# A mean nearest-neighbour distance target and a screen of crystals that contain tungsten

To find a crystal among 12 crystals that contain tungsten with a mean nearest-neighbour distance of 2.663 Å (within 0.030 Å), I calculated candidates one at a time using PBE in VASP.

For all candidates, the mean atomic mass is known beforehand:

\begin{tabular}{lrr}
\hline
candidate & structure & mean atomic mass (u) \\
\hline
Ti2AlW2C3 & P3m1 & 66 \\
TiVWC & R3m & 74 \\
Ti3WO8 & Cmmm & 38 \\
WSiGe & Cmmm & 95 \\
Hf2WSnS8 & C2/m & 76 \\
In2WO6 & P4\_2/mnm & 57 \\
W5N6 & P6\_3/mcm & 91 \\
ZnW6SiTe6 & P-6 & 140 \\
MgWH2O5 & P-1 & 32 \\
Ti2WMoSe2S2 & P3m1 & 75 \\
Ti3Al2W3C4 & P-3m1 & 66 \\
WSb2 & Fdd2 & 142 \\
\hline
\end{tabular}

Earlier results for crystals that contain tungsten show that those with a higher mean atomic mass mostly have a larger mean nearest-neighbour distance, which helps guide the choice.

The first candidate is Ti3WO8, and its mean nearest-neighbour distance comes out as 1.965 Å. With the last result too low, W5N6 follows (mean atomic mass 91 u, which is higher), and it gives 2.124 Å. The value falls short, so the choice falls on WSb2, which has a higher mean atomic mass of 142 u. It gives 2.707 Å. A straight line through the last two results puts the target at a mean atomic mass of about 138 u. Of those left, ZnW6SiTe6 comes nearest (140 u), and it gives 2.839 Å. Against expectation, ZnW6SiTe6 lands further from the target, which shows that mean atomic mass isn't the only factor. Since the result is above the target, I picked WSiGe, with a lower mean atomic mass of 95 u, and got 2.651 Å. Close enough: this is the crystal that was wanted.